Target: a mean nearest-neighbour distance of 2.88 Å, within 0.02 Å, among 12 crystals that contain indium. Each candidate is calculated separately with rev-vdW-DF2 in CP2K 2026.2. Candidates and their known mean atomic mass:

```
candidate           mean atomic mass (u)
In3As2P (C222)                        88
Al3In2Sb5 (Imm2)                      92
AlInTe2 (P-6m2)                       99
NaInCl4 (R-3m)                        47
InGe2SbTe5 (Cm)                      113
InGeSbTe4 (R3m)                      117
ScInPBr (P4mm)                        68
Cs2InAuBr6 (Fm-3m)                   106
InGe4Bi3Te10 (Pm)                    128
GaInN2 (P-4m2)                        53
GaIn2Sb3 (Imm2)                      111
YIn3N4 (Pm-3m)                        61
```

In earlier results for crystals that contain indium, mean atomic mass and mean nearest-neighbour distance mostly rise together, with a higher mean atomic mass corresponding to a larger mean nearest-neighbour distance. Candidates are chosen accordingly. The first candidate is AlInTe2. Its mean nearest-neighbour distance comes out as 2.74 Å. Since the result falls short of the target, the search turns to InGe2SbTe5, whose mean atomic mass is higher, at 113 u. Its result is 2.86 Å. This crystal satisfies the tolerance for the target value 2.88 Å, which ends the search after two runs.